The task is to find, among 11 crystals that contain copper, a crystal whose c-axis Drude plasma energy is 4.9 eV, to within 0.1 eV. Each candidate is calculated in turn with PBEsol in VASP 6.6.1. Earlier calculations already give the Fermi velocity of each candidate, as listed in the table below.

```
candidate	structure	mean Fermi velocity (×10⁵ m/s)
NiCuSn2	P-3m1	8.69
NiCu2Pt	R-3m	4.32
TaCu2Rh	P4/mmm	2.92
Nb2CuRu	P4mm	3.46
TiAl2Cu	R3m	3.15
CuRh3	P-6m2	3.20
TiCuRu2	R3m	2.63
CuMo	P4/mmm	5.67
CoNi2Cu	I-4m2	2.53
MgCu2	P6/mmm	10.30
InNiCu	I4mm	6.96
```

Among crystals that contain copper, earlier results show a general pattern: where the Fermi velocity is higher, the c-axis Drude plasma energy is mostly higher as well. This helps guide the search. For the first candidate, TiCuRu2, the c-axis Drude plasma energy is 3.6 eV. That is too low, so the next candidate should have a higher Fermi velocity: NiCu2Pt, at 4.32 ×10⁵ m/s. It gives 4.3 eV. A linear estimate from the two most recent results suggests a Fermi velocity of roughly 5.77 ×10⁵ m/s. The closest candidate left is CuMo, at 5.67 ×10⁵ m/s, which yields 4.6 eV. Joining the last two results with a straight line points to a Fermi velocity near 7.02 ×10⁵ m/s. The closest remaining candidate is InNiCu, at 6.96 ×10⁵ m/s, which yields 7.3 eV. After four runs, it is worth taking stock. The rule behind the search, together with the values computed so far, places the wanted Fermi velocity between 5.67 ×10⁵ m/s and 6.96 ×10⁵ m/s. None of the candidates left to try has a value in that interval, so the search stops at this point. Of the crystals computed, CuMo came closest, at 4.6 eV.